**Search among films that contain carbon for a target electron affinity**

This search covers 11 films that contain carbon. The target is an electron affinity of 3.195 eV, within 0.100 eV, calculated with PBEsol in Quantum ESPRESSO for one candidate at a time.

From earlier calculations, the candidates have the following values of band gap.

| candidate | crystal structure | film | band gap (eV) |
|---|---|---|---|
| Sr2CN2Cl2(100) | C2/m | 14.3 Å | 3.5 |
| VInC2(10-10) | P6_3mc | 5.9 Å | 0.2 |
| KLaC2O6(010) | Cm | 5.2 Å | 4.2 |
| LaBC(100) | I4mm | 8.0 Å | 0.4 |
| Si2Ge5C(11-20) | P3m1 | 9.4 Å | 0.3 |
| HfSiC2(11-20) | P6_3mc | 8.4 Å | 0.5 |
| TiSiGeC(11-20) | P3m1 | 3.6 Å | 0.2 |
| Hf4P4C(100) | I4/mmm | 9.1 Å | 0.2 |
| Rb2PdC2(11-20) | P-3m1 | 10.7 Å | 1.2 |
| Sc3C2F(11-20) | P-3m1 | 9.9 Å | 0.4 |
| Mg3NiC4(010) | Immm | 8.6 Å | 0.3 |

Among films that contain carbon, a larger band gap has in earlier results mostly gone with a smaller electron affinity. The search makes use of this.

The search begins with KLaC2O6(010). Its electron affinity is calculated as 2.055 eV.

The result falls short of the target, so the search turns to a smaller band gap. With Sr2CN2Cl2(100), whose band gap is 3.5 eV, the value is 1.163 eV.

Contrary to expectation, the result for Sr2CN2Cl2(100) moved away from the target. This shows that the band gap alone is not decisive. The search proceeds. Since the result is too low, Rb2PdC2(11-20) is chosen next for its smaller band gap of 1.2 eV. The result is 1.210 eV.

As the value is below the target, VInC2(10-10) is tried next, having a smaller band gap (0.2 eV). It yields 4.664 eV.

A linear estimate places the target at a band gap of about 0.6 eV. Among the remaining candidates, HfSiC2(11-20) is nearest with 0.5 eV, and its result is 3.136 eV.

This matches the target of 3.195 eV within the tolerance, so the search is complete.